Searching among crystals that contain tellurium for a chosen band gap

We search 8 crystals that contain tellurium for one with a band gap of 0.924 eV, give or take 0.090 eV, running B3PW91 in VASP 6.6.1 for one candidate at a time. The structures come from an earlier relaxation with r2SCAN+D3(BJ), a different method from the one used here. The table below gives the mean atomic mass, known in advance, for each candidate.

\begin{tabular}{lr}
\hline
candidate & mean atomic mass (u) \\
\hline
Si4TeS7 (P1) & 38.7 \\
Si2Te3S (P1) & 78.5 \\
AlGeTe3 (P-31m) & 96.5 \\
SbAsTe3 (C2/m) & 115.9 \\
SiTeS (Ima2) & 62.6 \\
BiAsTe3 (C2/m) & 133.3 \\
BeTe (P-3m1) & 68.3 \\
SiTe2 (Ibam) & 94.4 \\
\hline
\end{tabular}

Earlier results for crystals that contain tellurium show that those with a higher mean atomic mass mostly have a smaller band gap. This guides the choice of candidates.

The calculation for AlGeTe3, our first pick, gives 2.067 eV. That is too high, so we move to a crystal with a higher mean atomic mass: BiAsTe3, at 133.3 u. It gives 0.887 eV. That settles it. This crystal is the one sought, found after two runs.